Our aim is to tune the pressure until the maximum zone-centre phonon frequency without LO shift of NaF (rock salt) equals 292.2 cm⁻¹ within 3.0 cm⁻¹, with every step computed using PBEsol in VASP. In answering it, we can draw only on calculations at 0, 1.5, 3, 4.5 and 6 GPa, the settings at which runs are possible.

At 0 GPa, the initial run gives a value of 244.5 cm⁻¹. An extreme setting was used for the first run, and the value it produced is too low. This leaves settings on one side only, and the natural next step is 1.5 GPa. That run gives 261.8 cm⁻¹. A straight line through the last two runs reaches the target at about 4.1 GPa. The nearest available setting is 4.5 GPa, and there the result is 292.4 cm⁻¹. Since this is within the tolerance, no further runs are needed, and the search ends after three runs.

The table below lists all of the runs described above, in the order in which they were made.

| pressure (GPa) | max. phonon at Γ, no LO shift (cm⁻¹) |
|---|---|
| 0 | 244.5 |
| 1.5 | 261.8 |
| 4.5 | 292.4 |